One of 11 films with (100) faces that contain oxygen with an ionisation energy of 5.7 eV, within a tolerance of 0.1 eV, is sought. The candidates are calculated in turn with AM05, using SIESTA. Prior to these calculations, the structures had been relaxed with PBEsol.

Earlier calculations provide the band gap for every candidate. These values are collected in the following table.

```json
[
  {"candidate": "NbMnO4(100)", "crystal structure": "I-4m2", "film": "3.9 Å", "band gap (eV)": 0.925},
  {"candidate": "SiO2(100)", "crystal structure": "rutile", "film": "10.5 Å", "band gap (eV)": 4.475},
  {"candidate": "HfO2(100)", "crystal structure": "P4_2/nmc", "film": "3.6 Å", "band gap (eV)": 3.910},
  {"candidate": "ZrHfO4(100)", "crystal structure": "Cmmm", "film": "6.8 Å", "band gap (eV)": 3.949},
  {"candidate": "NbCrO4(100)", "crystal structure": "I-4m2", "film": "7.7 Å", "band gap (eV)": 0.216},
  {"candidate": "Ba2Mn2Se2OF2(100)", "crystal structure": "I4/mmm", "film": "4.2 Å", "band gap (eV)": 0.482},
  {"candidate": "HfTiO4(100)", "crystal structure": "P-42_1m", "film": "9.4 Å", "band gap (eV)": 2.934},
  {"candidate": "Zn2GeSn2O8(100)", "crystal structure": "C2/m", "film": "15.6 Å", "band gap (eV)": 1.784},
  {"candidate": "Ba2CaB2O6(100)", "crystal structure": "C2/m", "film": "4.2 Å", "band gap (eV)": 2.671},
  {"candidate": "BaCaZr2O6(100)", "crystal structure": "Imm2", "film": "8.8 Å", "band gap (eV)": 3.537},
  {"candidate": "InHO2(100)", "crystal structure": "Pmn2_1", "film": "4.9 Å", "band gap (eV)": 1.450}
]
```

The choice is guided by a trend seen in earlier results for films with (100) faces that contain oxygen: among them, a larger band gap mostly goes with a higher ionisation energy.

For the first candidate, Ba2CaB2O6(100), the calculation gives 3.1 eV. The value is too low. The next candidate is therefore SiO2(100), whose band gap is larger, at 4.475 eV, and for which 8.5 eV is obtained. If the last two results are joined by a straight line, the target corresponds to a band gap of about 3.540 eV. Among the remaining crystals, BaCaZr2O6(100), at 3.537 eV, lies nearest. It yields 5.7 eV. This crystal is therefore the one that was sought, and the search ends.